**Zn3CdS4 (P3m1): finding the right strain along [1-100] under uniaxial stress for a target volume per atom**

Take Zn3CdS4 (P3m1). Which strain along [1-100] under uniaxial stress gives it a volume per atom of 21.042 Å³, to within 0.020 Å³? We'll find out by running r2SCAN in the unnamed code. We can't pick any setting we like. We can run at -2.4, -1.2, 0, +1.2 and +2.4 %, and only there.

First run: 0 %. Result: 20.928 Å³.

The last value was too low. We know stretching a crystal usually gives it more volume. That tells us the side to search. +1.2 % is next, and it gives 21.028 Å³. Close enough to 21.042 Å³. We can stop.